**Target in-plane stress for LaCuO2 (R-3m): search over biaxial strain in the (0001) plane**

For LaCuO2 (R-3m), the biaxial strain in the (0001) plane giving an in-plane stress of 2.295 GPa within 0.070 GPa is located by calculations with PET-OMAD-S in UPET. Runs can be performed at -2.4, -1.2, +1.2 and +2.4 %, and at no other setting.

The first run, at +1.2 %, gives 2.132 GPa. It is known that more stretching needs more tensile stress. As the value was too low, the search moved to +2.4 %, and the result was 2.301 GPa. The result agrees with the target of 2.295 GPa within the tolerance, so no further runs were made.